Using PBEsol calculations in VASP, one crystal at a time, we look among 15 crystals of 5 elements for a longitudinal speed of sound of 5.2 km/s, within 0.2 km/s.

The volume per atom of every candidate is already known from earlier calculations, and the values are collected in the following table.

```
candidate	structure	volume per atom (Å³)
BaSr2Al3Ge3H3	R3	19.42
Na2CdSnSe3S	Cm	29.18
Rb2LuYMg8Sb8	C2/m	28.97
ZrHfTiSiO8	I-4	10.14
YAl2Ga2InN6	C2	12.62
CsKNaAlH6	F-43m	14.14
Rb4KNaAu2O2	P4/mmm	29.59
Mg3CdTeSeS2	Pmm2	26.35
AlGaIn2SeS3	Pm	21.95
AlIn2Si3C3N3	P31m	11.79
ZnCd3Te2SeS	Cm	28.58
Ga4Ag2As2SeS3	C2	22.12
Na2MgSnSe3S	Cm	28.59
Ba3Al3Si2GeH3	R3	20.42
Mg2ZnCdS2O2	Pm	16.91
```

Earlier results for crystals of 5 elements show that volume per atom and longitudinal speed of sound mostly move in opposite directions, so that a larger volume per atom tends to go with a smaller value of longitudinal speed of sound. We use this to guide the choice among the candidates.

Beginning with ZrHfTiSiO8, we find 6.7 km/s.

Since the result is too high, we choose BaSr2Al3Ge3H3, whose volume per atom of 19.42 Å³ is larger. The calculation gives 4.9 km/s.

A straight line through the last two results puts the target at a volume per atom of about 17.87 Å³. Of the candidates left, Mg2ZnCdS2O2 comes nearest with 16.91 Å³, and it gives 5.3 km/s.

The result meets the condition, so this is the crystal sought, found after three runs.